Screening crystals that contain oxygen for a target elastic constant C11

Among 11 crystals that contain oxygen, the aim is an elastic constant C11 of 276.1 GPa within 9.0 GPa. Candidates are calculated one after another with MACE-MPA-0 in MACE 0.3.16.

Known values of formation energy, from earlier calculations, are collected in the table below for all candidates.

| candidate | formation energy (eV/atom) |
|---|---|
| RbLaRu2O6 (P4/mmm) | −1.8104 |
| GaCuSO (P3m1) | −0.8008 |
| TiAl2PbO6 (P4/mmm) | −2.3080 |
| KYHf2O6 (Fm-3m) | −3.2138 |
| AlCuO2 (R3m) | −1.7913 |
| Al3BiO6 (R3) | −2.5867 |
| HfCdO3 (R32) | −2.6473 |
| Cu4SiGeO8 (I-4) | −1.2739 |
| ZrS2O6 (Pa-3) | −2.0329 |
| HfSi2SnO8 (I-4m2) | −2.7898 |
| Sc2TiInO6 (R3) | −3.0130 |

For crystals that contain oxygen, earlier results point to a trend: a higher formation energy mostly comes with a lower elastic constant C11. The choice of candidates follows it.

The search begins with HfSi2SnO8, which gives 361.5 GPa. This is too high, so a crystal with a higher formation energy comes next: ZrS2O6, whose formation energy is −2.0329 eV/atom. It gives 76.8 GPa. According to a straight line through the last two results, the target corresponds to a formation energy near −2.5628 eV/atom. Al3BiO6, whose formation energy of −2.5867 eV/atom is closest among those left, yields 320.0 GPa. With the value above the target, TiAl2PbO6 is tried next for its higher formation energy of −2.3080 eV/atom. The result is 274.5 GPa. The target of 276.1 GPa is met within the tolerance by this crystal, and no further candidates are needed.